## Finding the share of Cu replaced by Ag that gives Co3Cu3Sn2 (Pmm2) a chosen density of states near the Fermi level

The aim is to find the share of Cu replaced by Ag at which Co3Cu3Sn2 (Pmm2) has a density of states near the Fermi level of 0.956 states/eV per atom, within 0.005 states/eV per atom. The runs were made with PBEsol in GPAW 26.7.0. The choice is limited to 0, 33.3, 66.7 and 100 %, since these are the only settings at which runs can be made.

At 0 %, the first run yields 0.897 states/eV per atom.

The first run used a setting at one end of the available range, and its result was too low. Only settings on one side of it remain, so the next run uses 66.7 %, which gives 0.955 states/eV per atom. Since this falls within the tolerance, the search is complete after two runs.